Candidates from 11 crystals that contain carbon are calculated one by one with PET-OMat-S in UPET until one has an elastic constant C11 of 330.92 GPa within 20.00 GPa.

The table lists the formation energy of each candidate from previous calculations.

| candidate | formation energy (eV/atom) |
|---|---|
| Y2MgC2 (P-6m2) | 0.16 |
| Si11GeC2 (R3m) | 0.25 |
| HfTiNb2C4 (R3m) | -0.74 |
| Ta4AlGeC2 (P-6m2) | -0.54 |
| Si3GePbC5 (R3m) | 0.36 |
| ZrNb3C2N2 (P3m1) | -0.91 |
| Ta2Nb3WC3N3 (P31m) | -0.70 |
| HfNb4C2N3 (R3m) | -0.94 |
| Ta2AlC (R3m) | -0.55 |
| HfTa2C3 (P-3m1) | -0.80 |
| Si2Ge5C3 (R3m) | 0.47 |

The choice uses the trend found earlier for crystals that contain carbon: a higher formation energy mostly comes with a lower elastic constant C11.

1. Y2MgC2 comes first and gives 125.66 GPa.
2. Being too low, the result calls for a lower formation energy. Ta2AlC, with -0.55 eV/atom, gives 332.83 GPa.

This is the crystal sought, and the search ends.